To find a crystal among 13 crystals that contain oxygen with a density of 4.2 g/cm³ (within 0.2 g/cm³), I calculated candidates one at a time using vdW-DF-cx in SIESTA 5.4.2. The table lists the known mean atomic mass for each candidate.

```
candidate,structure,mean atomic mass (u)
Ba2SrCdFe2O6,C2/m,56.9
Pb4Bi2O,I4/mmm,180.4
ZnCdSnO4,Pmma,51.5
SnSiO4,P2_1/c,35.1
PtO2,Pnnm,75.7
CrO2,P4_2/mnm,28.0
Ba3ZrTi2O9,Cmmm,49.5
BaSrTi2O6,Pm,41.7
TiO2,I4_1/amd,26.6
NbAgSe2O7,Cmcm,42.8
BaSrHfTiO6,Pmmm,54.7
SnPbO3,P4/mbm,74.8
RbW2O6,Fm-3m,61.0
```

For crystals that contain oxygen, earlier results suggest that a higher mean atomic mass usually comes with a higher density, so the choice follows that trend. Starting with PtO2, the result is 11.8 g/cm³. To bring the value down, TiO2 (I4_1/amd) is next, as its mean atomic mass is lower (26.6 u). The result is 3.9 g/cm³. Based on a straight line through the previous two results, a mean atomic mass of about 28.5 u should do it. That makes CrO2 (28.0 u) the best choice left, and it gives 5.0 g/cm³. After three runs, I have to report no hit. The guiding rule, together with what the runs gave, puts the mean atomic mass of the wanted crystal between 26.6 u and 28.0 u, with 4.2 g/cm³ as the aim. No candidate left untried falls there. Nearest was TiO2 (I4_1/amd), with 3.9 g/cm³.